Here the strain along [0001] under uniaxial stress is varied until the calculated density of MoN (P6_3mc) lies within 0.007 g/cm³ of 9.028 g/cm³. All runs use PBE in VASP 6.6.1. Runs are possible only at the following settings: -1, 0, +1 and +2 %.

The first run, at 0 %, gives 9.009 g/cm³. It is known that stretching a crystal usually lowers its density. With the value so far too low, the workflow continues on the side this indicates and calculates -1 %, which yields 9.042 g/cm³. Between -1 % and 0 %, two neighbouring settings, the result crosses the target of 9.028 g/cm³, although neither run lands within the tolerance. The workflow reports -1 % as the closest, with 9.042 g/cm³, and notes that interpolating linearly between the two results gives about -0.6 %.